# Which biaxial strain in the (001) plane gives LaH2 (fluorite) the wanted strain normal to the plane

Runs with PBE in VASP are used to locate the biaxial strain in the (001) plane at which the strain normal to the plane of LaH2 (fluorite) equals -0.55 %, within 0.10 %. Runs can be set up at -1, -0.5, +0.5 and +1 %. Intermediate settings are not possible.

First run at -0.5 %: 0.53 %. Current value: too high. Since a crystal that is stretched in a plane usually gets thinner across it, the next setting is +1 %. Result: -1.05 %. Straight-line estimate: +0.53 %. Next run at the nearest available setting, +0.5 %. Result -0.53 %. The target was -0.55 %, and this result is within tolerance. Done.